### Selection among crystals of space group Pmmm by density

This section searches 11 crystals of space group Pmmm for a density of 12.255 g/cm³ within 0.300 g/cm³, calculating one candidate after another with SevenNet-l3i5 in SevenNet 0.13.0.

Values of mean atomic mass, already known for all candidates, are as follows.

```json
[
  {"candidate": "NbVO4", "mean atomic mass (u)": 34.64},
  {"candidate": "KNaNbVO6", "mean atomic mass (u)": 30.19},
  {"candidate": "Al8Co3Ru5", "mean atomic mass (u)": 56.13},
  {"candidate": "Ti3NbSi4", "mean atomic mass (u)": 43.61},
  {"candidate": "AlCo2Pt", "mean atomic mass (u)": 84.98},
  {"candidate": "HfTi2VO8", "mean atomic mass (u)": 37.76},
  {"candidate": "Cu3Pt", "mean atomic mass (u)": 96.43},
  {"candidate": "Al8Ni6CuPt", "mean atomic mass (u)": 51.66},
  {"candidate": "CaCuTeO", "mean atomic mass (u)": 61.81},
  {"candidate": "Fe6Co5Pd", "mean atomic mass (u)": 61.35},
  {"candidate": "CoCu3", "mean atomic mass (u)": 62.39}
]
```

Among crystals of space group Pmmm, a higher mean atomic mass has in earlier results mostly gone with a higher density. The choice of candidates follows this rule.

1. The first run, on CoCu3, yields 8.934 g/cm³.
2. The result falls short of the target. The next candidate has a higher mean atomic mass: AlCo2Pt (84.98 u), giving 11.072 g/cm³.
3. Too low. Next: Cu3Pt, with a higher mean atomic mass (96.43 u). Result: 12.461 g/cm³.

With this result the crystal matches the target of 12.255 g/cm³ within the tolerance, and the search stops.